This section determines the strain along [001] under uniaxial stress at which Nb2AsP (Cm) has a uniaxial stress of 1.823 GPa, to within 0.400 GPa, using PET-OMat-S calculations in UPET 0.3.1. I could run the calculations only at the following settings: -2, -1, +1 and +2 %.

My first calculation was made at -1 % and gave -1.923 GPa. The last result was too low, and because more stretching needs more tensile stress, the following run used +1 %. It returned 1.964 GPa. With this value inside the tolerance, I ended the search, having made two runs. An interpolation between the runs places the exact value of 1.823 GPa at about +0.93 %.